For Rh (fcc), we look for the pressure that gives a Fermi velocity of 6.354 ×10⁵ m/s, accepting a deviation of 0.010 ×10⁵ m/s. The runs are done with GPAW at the PBE level. Before these calculations, all structures were relaxed with PBEsol. Keep in mind that calculations are possible at 0, 3, 6 and 9 GPa and at no other settings.

The starting point is 0 GPa, with a result of 6.165 ×10⁵ m/s. Because the opening run was made at an extreme setting and already gave a value that is too low, the search can only move in one direction. We continue with 6 GPa, which yields 6.349 ×10⁵ m/s. That is close enough to the target, and no further run is needed.